## Tuning the density of YSc2InN4 (Pmmm) by biaxial strain in the (100) plane

At which biaxial strain in the (100) plane does the density of YSc2InN4 (Pmmm) reach 5.54 g/cm³, within 0.01 g/cm³? MACE-MPA-0 calculations in MACE 0.3.16 answer this. Only 0, +1, +2 and +3 % are available as settings for the runs.

We start at 0 % and obtain 5.72 g/cm³.
So far the result is too high, and stretching a crystal usually lowers its density. The search therefore moves to +2 % and obtains 5.54 g/cm³.
That meets the target 5.54 g/cm³ within the tolerance. Search complete after two runs.